### Finding a chosen effective electron mass among crystals that contain lead

Here we look for a crystal among 11 crystals that contain lead with an effective electron mass of 0.367 mₑ, within 0.006 mₑ, calculating the effective electron mass with PBEsol in VASP 6.6.1 candidate by candidate. From earlier calculations, the candidates have the following values of minimum direct gap.

| candidate | minimum direct gap (eV) |
|---|---|
| Sr2ZrPbO6 (P4/m) | 1.675 |
| Sn2Pb3O7 (I4/mmm) | 2.373 |
| Zr2HfPb3O9 (P3m1) | 2.982 |
| Cs2SnPbBr3Cl3 (Pmmm) | 0.833 |
| SrHf2PbO6 (P-6m2) | 2.579 |
| Sr2ZrPbO6 (I4/m) | 2.375 |
| HfPbO3 (cubic perovskite) | 2.393 |
| TiSnPb2O6 (Fm-3m) | 2.573 |
| Pb6SeS5 (P-6m2) | 1.175 |
| SrZr2PbO6 (Fm-3m) | 3.070 |
| BaPb2S3 (P-3m1) | 1.083 |

In earlier results for crystals that contain lead, the ones with a larger minimum direct gap mostly had a larger effective electron mass as well. This serves as a guide for the search. First up is TiSnPb2O6, with a result of 0.280 mₑ. That is too low, so the next candidate has a larger minimum direct gap: SrZr2PbO6, with 3.070 eV. It gives 0.369 mₑ. This crystal is within the tolerance, and the search is complete.